# Adjustment of shear strain between [110] and [001] to reach a specified mean nearest-neighbour distance for AlBP2 (P-4m2)

The shear strain between [110] and [001] at which the mean nearest-neighbour distance of AlBP2 (P-4m2) reaches 2.1142 Å, within 0.0009 Å, is determined from PET-OMat-S calculations performed with UPET. Only the settings 0, +1.5, +3 and +4.5 % were accessible to the calculations.

At 0 %, a value of 2.1258 Å is obtained.
The value from the first run at an extreme setting was found to be too high, which left settings on one side only. +1.5 % was taken next and gave 2.1195 Å.
A straight line through the last two runs reaches the target at about +2.8 %. The nearest available setting, +3 %, gives 2.1137 Å.
The result falls within the tolerance, and the search was terminated at this point.